The question is which of 15 crystals of space group P-6m2 that contain selenium has a formation energy of −0.17 eV/atom, within 0.03 eV/atom. The formation energy is calculated with rev-vdW-DF2 in VASP, one candidate at a time.

The table gives the known mean atomic mass of each candidate.

| candidate | mean atomic mass (u) |
|---|---|
| TaNbTe2Se2 | 114.5 |
| Mo3SnSe8 | 86.5 |
| NbMoSe4 | 84.1 |
| In2TeSe | 109.1 |
| ZrVSe4 | 76.3 |
| WMo3Te6Se2 | 116.3 |
| NbTeSe | 99.8 |
| VTeSe | 85.8 |
| NbWMo2Se8 | 91.7 |
| TaTeSe | 129.2 |
| WSnSe4 | 103.1 |
| W2Te3Se | 138.2 |
| TiWSe2S2 | 75.6 |
| NbTlTe2Se2 | 118.4 |
| TaAlSe4 | 87.3 |

In earlier results for crystals of space group P-6m2 that contain selenium, the formation energy was mostly higher where the mean atomic mass was higher. I took this as the guide for the search.

The search begins with WSnSe4, whose formation energy is −0.21 eV/atom.

The value is too low, so a higher mean atomic mass is needed. In2TeSe, at 109.1 u, gives −0.37 eV/atom.

Against the rule of thumb, In2TeSe moved the value away from the target. The mean atomic mass evidently does not decide alone. I continued from there. Since the value is too low, the next choice is TaTeSe, whose mean atomic mass is higher at 129.2 u. The result is −0.53 eV/atom.

Contrary to expectation from mean atomic mass, the result for TaTeSe lies further from the target. The search continues with another candidate. Since the value is too low, the next choice is W2Te3Se, whose mean atomic mass is higher at 138.2 u. The result is −0.15 eV/atom.

That meets the target of −0.17 eV/atom, and the search stops after four runs.